Searching crystals that contain manganese for a target degree of spin polarisation near the Fermi level

This search looks for a degree of spin polarisation near the Fermi level of 26 %, within 2 %, among 9 crystals that contain manganese, calculating one candidate at a time with PBE in GPAW.

For each candidate, the volume per atom from earlier calculations is as follows:

```
candidate          volume per atom (Å³)
Mn4AsP3 (P-6m2)                   13.70
Mn4Sb3As (P-6m2)                  19.20
NbMn (Cmmm)                       14.55
TaMn (Cmmm)                       14.75
Mn3CoNi2P3 (Amm2)                 11.45
MnInAgPd (F-43m)                  17.22
MnCd3O4 (Pm-3m)                   12.99
MnNiPdPt (Pmmm)                   13.90
Mn4Bi3As (P-6m2)                  21.47
```

In earlier results for crystals that contain manganese, those with a larger volume per atom mostly have a lower degree of spin polarisation near the Fermi level. The choice of candidate follows this trend.

The search starts with Mn4Sb3As, which gives 5 %. The value falls short of the target, which points to a smaller volume per atom. MnInAgPd, with 17.22 Å³, gives 28 %. This crystal fits the target, and no further candidates are needed.